We want the volume per atom of LaCuO2 (R-3m) to be 18.058 Å³, within 0.010 Å³. The question is which strain along [11-20] under uniaxial stress gives this. Calculations with SCAN0 in VASP 6.6.1 answer it. A calculation is possible at 0, +1, +2 and +3 %, but at no other setting.

At 0 %, the first calculation gives 17.834 Å³. We have a value that is too low. It is known that stretching a crystal usually gives it more volume. This points to +1 % as the next setting. That run gives 17.911 Å³. By a linear estimate, the target is reached at about +2.9 %. We take +3 %, the nearest setting. The run gives 18.058 Å³. The target of 18.058 Å³ is reached within the tolerance. The search ends after three runs.

For reference, the runs are listed below in the order in which they were made.

<table>
<tr><th>strain (%)</th><th>volume per atom (Å³)</th></tr>
<tr><td>0</td><td>17.834</td></tr>
<tr><td>1</td><td>17.911</td></tr>
<tr><td>3</td><td>18.058</td></tr>
</table>